# Thickness of a film with (110) faces as a route to a target minimum direct gap in NbNO (I4_1md)

The aim is to find the thickness of a film with (110) faces at which NbNO (I4_1md) has a minimum direct gap of 2.08 eV, within 0.01 eV. Each run is an LAK calculation in VASP. Before these calculations, the structures had been relaxed with PBE. Only 5.6, 7, 8.4 and 9.7 Å are possible as settings for the runs.

The first setting is 7 Å, and it gives 2.28 eV. The result is too high, but a single run does not show the direction. The next run, at 9.7 Å, gives 2.08 eV. This is within the tolerance, and the search ends after two runs.